# Finding the biaxial strain in the (0001) plane at which MgSiN2 (R3m) reaches a target effective electron mass

Goal: find the biaxial strain in the (0001) plane that gives MgSiN2 (R3m) an effective electron mass of 0.244 mₑ, to within 0.006 mₑ. Method: AM05 in Quantum ESPRESSO. Geometry: relaxed with PBE before the calculations shown here. Only -3, 0, +1.5 and +3 % can be used as settings.

At 0 %, the first run gives 0.260 mₑ.

This is too high. One run does not show which way to go. So a second run is made at +1.5 %. It gives 0.246 mₑ. Result: +1.5 %, with 0.246 mₑ. That meets the target. Runs used: two runs.